This study searches 14 crystals that contain arsenic for a net spin moment per atom of 0.17 μB within 0.04 μB. Each candidate is evaluated in turn with PBEsol as implemented in GPAW. Prior to these calculations, all structures were relaxed using PBE. For each candidate, the density of states near the Fermi level is already available from earlier calculations and is reported below.

| candidate | DOS within 0.2 eV of the Fermi level (states/eV per atom) |
|---|---|
| Cr2AsP (P-6m2) | 0.683 |
| MnAs (Pnma) | 1.147 |
| Fe2Cu2SbAs (P4mm) | 0.484 |
| VCrAs2 (P-3m1) | 0.689 |
| LaCo2As2 (I4/mmm) | 0.619 |
| Cr2AsP (Pmn2_1) | 1.061 |
| Mn2CuAuAs2 (P-4m2) | 0.482 |
| Co2Cu2SbAs (P4mm) | 0.824 |
| MnPtAs (half-Heusler) | 0.284 |
| VMnAs2 (P-3m1) | 0.769 |
| Fe3Rh3AsP2 (Pm) | 0.737 |
| SrCr2As2 (I4/mmm) | 0.694 |
| TiInAs2 (P3m1) | 0.757 |
| YFeAsS (P4/nmm) | 0.599 |

The choice of candidates is guided by the observation, from earlier results for crystals that contain arsenic, that a higher density of states near the Fermi level tends to coincide with a smaller net spin moment per atom.

1. The first candidate, MnPtAs, gives a net spin moment per atom of 1.34 μB.
2. Since the result lies above the target, the next candidate should have a higher density of states near the Fermi level. The choice is Co2Cu2SbAs (0.824 states/eV per atom), giving 0.00 μB.
3. From a linear estimate through the last two points, the target should lie at a density of states near the Fermi level of approximately 0.755 states/eV per atom. We therefore calculate TiInAs2 (0.757 states/eV per atom), the nearest remaining candidate, obtaining 0.16 μB.

The target is reproduced within the tolerance, and this crystal is accordingly selected.